We have 8 crystals that contain tin and want one with a maximum zone-centre phonon frequency without LO shift of 471.1 cm⁻¹, give or take 20.0 cm⁻¹. Each candidate gets its own LDA calculation in CP2K.

Each candidate's volume per atom comes from earlier calculations and appears in the table below.

```
candidate,structure,volume per atom (Å³)
ZrTiSn2O6,P4mm,12.952
Cd3SnTeSe3,P4mm,24.022
CdSn3O4,Amm2,16.387
Rb2HgSnTe4,I-42m,33.795
Ge5Sn2C,R3m,21.384
InSnTe2,P4/mmm,29.625
Y2SnPbO6,R-3,14.677
Si2GeSn,P-4m2,23.168
```

In earlier results for crystals that contain tin, candidates whose volume per atom is larger mostly have a maximum zone-centre phonon frequency without LO shift that is lower. This guides which one the search tries.

1. The first candidate is Ge5Sn2C, and its maximum zone-centre phonon frequency without LO shift comes out at 604.8 cm⁻¹.
2. Too high. We turn to Cd3SnTeSe3, whose volume per atom is larger at 24.022 Å³, and obtain 165.5 cm⁻¹.
3. A linear estimate places the target at a volume per atom of about 22.187 Å³. The candidate nearest to that is Si2GeSn, at 23.168 Å³, and it gives 385.7 cm⁻¹.

After three runs, the search ends without a match. The results so far and the rule that guides the search put the volume per atom of the wanted crystal between 21.384 Å³ and 23.168 Å³, yet none of the untried candidates falls in that range. The closest result belongs to Si2GeSn, at 385.7 cm⁻¹.